Determination of the pressure at which KI (rock salt) attains a prescribed volume per atom

For KI (rock salt), the pressure is sought at which the volume per atom amounts to 40.85 Å³, with a tolerance of 0.40 Å³. Calculations with r2SCAN in VASP serve to find it. The settings open to calculation are restricted to 0, 1.5, 3 and 4.5 GPa.

The search is begun at 0 GPa, where 44.64 Å³ is obtained.

Because the current result is too high and pressure lowers the volume per atom, the search proceeds to 1.5 GPa. The value found there is 40.59 Å³.

This is within the tolerance, and the search ends.